Dependence of the mean nearest-neighbour distance of SnO2 (rutile) on the shear strain between [100] and [001]

Which shear strain between [100] and [001] brings the mean nearest-neighbour distance of SnO2 (rutile) to 2.072 Å, within 0.001 Å, was established by successive PET-OMat-S+D3(BJ) calculations with UPET. Only the settings 0, +1.5, +3 and +4.5 % can be examined, as the runs are restricted to these values.

At 0 %, the initial run yields 2.080 Å. With the first run placed at one end of the range of settings and its result too high, the remaining candidates all lay on one side, and the following run, at +1.5 %, gave 2.077 Å. The straight line connecting the two latest results crosses the target at about +4.0 %, and the nearest available choice, +4.5 %, gives 2.066 Å. According to a linear estimate from the last two runs, the target lies near +2.9 %. At +3 %, the nearest setting available, the calculation yields 2.071 Å. This lies within the tolerance, and the search ended there.